The question is which of 11 crystals that contain beryllium has a band gap within 0.20 eV of 1.17 eV. PBE calculations in GPAW are done for one candidate at a time. All structures used here had previously been relaxed with PBEsol.

For all candidates the mean atomic mass is known in advance. The values are:

| candidate | structure | mean atomic mass (u) |
|---|---|---|
| ZnBe3Se4 | P3m1 | 51.04 |
| Zn4Be2TeSe3S2 | Cm | 59.01 |
| CaBe2P2 | P-3m1 | 24.01 |
| BeHg3S4 | P-43m | 92.38 |
| BeWO4 | F-43m | 42.81 |
| BeO | P4_2/mnm | 12.51 |
| ZnBe3O4 | Pm | 19.55 |
| Be4GaRe | F-43m | 48.66 |
| BeAgSb | P6_3mc | 79.55 |
| Be2HgSeS2 | Imm2 | 60.28 |
| Zn2BeHgTe2Se2 | Pmm2 | 94.19 |

Among crystals that contain beryllium, a higher mean atomic mass has mostly gone together with a smaller band gap in earlier results, and the choice was made accordingly.

For the first candidate, BeO, the result is 7.29 eV. Because the result is too high, BeHg3S4 is calculated next, as its mean atomic mass of 92.38 u is higher. It gives 0.48 eV. A straight line through the last two results puts the target at a mean atomic mass of about 84.29 u. Of the crystals left, BeAgSb comes nearest, at 79.55 u, and gives 0.00 eV. The rule of thumb fails for BeAgSb, whose result is further from the target. So the mean atomic mass is not the only relevant quantity. Since the value is too low, the next candidate should have a lower mean atomic mass. Be2HgSeS2 (60.28 u) is chosen and gives 1.27 eV. The result matches the target of 1.17 eV, so this is the crystal sought. The search took four runs.